This page tracks a search: what biaxial strain in the (0001) plane brings the volume per atom of WSe2 (P6_3/mmc) to 20.426 Å³, to within 0.040 Å³? The calculations use LDA in SIESTA. Only 0, +1, +2 and +3 % are available as settings for the runs.

The first run, at 0 %, gives 19.538 Å³. The current value is too low. Physics tells us that stretching a crystal usually gives it more volume. On that basis we pick +1 % next and get 19.839 Å³. The linear estimate from the last two runs points to about +3.0 %, so we run the nearest setting, +3 %, and get 20.432 Å³. This meets the target of 20.426 Å³ within the tolerance, which ends the search after three runs.